Using LDA in VASP 6.6.1, we looked for the strain along [110] under uniaxial stress at which the density of W (bcc) comes to 19.85 g/cm³, allowing a deviation of 0.01 g/cm³. The available runs are restricted to -1.5, -1, -0.5 and 0 %, and intermediate settings were not computed.

At -1 %, the starting point, the result is 19.89 g/cm³. It is known that stretching a crystal usually lowers its density. As the value so far is too high, the search turned to -0.5 %, where the result was 19.85 g/cm³. That is close enough to the target, 19.85 g/cm³, and the search stops here after two runs.